### Selecting a crystal from crystals that contain titanium by its bulk modulus

The question is which of 12 crystals that contain titanium has a bulk modulus within 6 GPa of 268 GPa. Calculations with PET-MAD-S 1.6 in UPET 0.3.1 are made for one candidate after another.

The candidates are listed below together with their formation energy. Each value is taken from earlier calculations.

```
candidate,formation energy (eV/atom)
TiVGe2 (Pmmm),-0.2667
TiAlN2 (R3m),-1.5127
TiAlAgRu (I-4m2),-0.3069
HfTiWMoSi4 (Pmm2),-0.2519
HfTiC2 (P4/mmm),-1.0393
TiPtGe2 (Pmn2_1),-0.4844
Ti2TaNbSi8 (Pm),-0.4792
TiSnS4 (Imma),-0.9997
Ti3TaZn2Si2 (Cmcm),-0.4069
Ti4MoC5 (R-3m),-0.8568
TiTa2N3 (I4/mmm),-1.3626
Ti3VC2N2 (Cm),-1.4049
```

Within crystals that contain titanium, earlier results show a trend. Those whose formation energy is higher mostly have a bulk modulus that is lower. This trend guides which candidate is taken next.

The first candidate, TiVGe2, gives 128 GPa. Being below the target, this calls for a candidate with a lower formation energy. TiTa2N3, at -1.3626 eV/atom, gives 266 GPa. This crystal is therefore the one that was sought.